This entry searches for the strain along [100] under uniaxial stress at which AlGaIn4P6 (Pm) has a density of 4.26 g/cm³, within 0.01 g/cm³. All runs use PBE in VASP 6.6.1. Runs are available only at -3, -1.5, 0, +1.5 and +3 %.

Run 1 at 0 % gives 4.20 g/cm³. The value is too low, and stretching a crystal usually lowers its density. So -1.5 % comes next. It gives 4.23 g/cm³. A linear estimate from the last two runs puts the target at about -3.0 %. The next run is at -3 %, the nearest setting. Result: 4.26 g/cm³. This meets the target of 4.26 g/cm³. No further runs.